The biaxial strain in the (10-10) plane at which AlGa2SbAs2 (P3m1) reaches a target volume per atom

We look for the biaxial strain in the (10-10) plane at which the volume per atom of AlGa2SbAs2 (P3m1) reaches 25.41 Å³ within 0.05 Å³, and answer this with PBEsol calculations in VASP. Only the settings 0, +1, +2 and +3 % are open to calculation.

A first calculation at 0 % gives 24.72 Å³. The current result is too low. It is known that stretching a crystal usually gives it more volume. The search accordingly steps to +1 %, where the value becomes 25.05 Å³. Drawing a straight line through the last two results, we expect the target at about +2.1 %. The nearest setting, +2 %, yields 25.40 Å³. The result meets the target within the tolerance, and the search stops after three runs.

The following table summarises all of these runs in the sequence in which they are carried out.

\begin{tabular}{lr}
\hline
strain (\%) & volume per atom (Å³) \\
\hline
0 & 24.72 \\
1 & 25.05 \\
2 & 25.40 \\
\hline
\end{tabular}